Task: find which of 13 crystals that contain rhodium has a density of 12.9 g/cm³, within 0.3 g/cm³. The density is calculated for one candidate at a time with r2SCAN in VASP. For guidance, the mean atomic mass of each candidate is known and tabulated here.

```
candidate,structure,mean atomic mass (u)
RhPb,R-3m,155
RhIr3,Cu3Au type,170
Al6CuRh,P-6m2,41
Al2Rh,antifluorite,52
NbRh,P4/mmm,98
Co2NiRhRu,Cm,76
LiGa2Rh,Heusler,62
Co3Rh,Cu3Au type,70
V3Rh12Sb,Im-3m,94
TiRh,P4/mmm,75
MnNiRhSi,F-43m,61
MnNiRhGe,F-43m,72
Cu2AgRh,Heusler,84
```

Guiding rule, from earlier results for crystals that contain rhodium: the mean atomic mass and the density mostly rise together, so a higher mean atomic mass points to a higher density. Run 1: Cu2AgRh, 10.4 g/cm³. The result is too low. NbRh, with a higher mean atomic mass (98 u), follows and gives 10.4 g/cm³. The value falls short of the target. Next is RhPb, which has a higher mean atomic mass (155 u). Result: 13.1 g/cm³. This is the crystal that was looked for, and the search ends.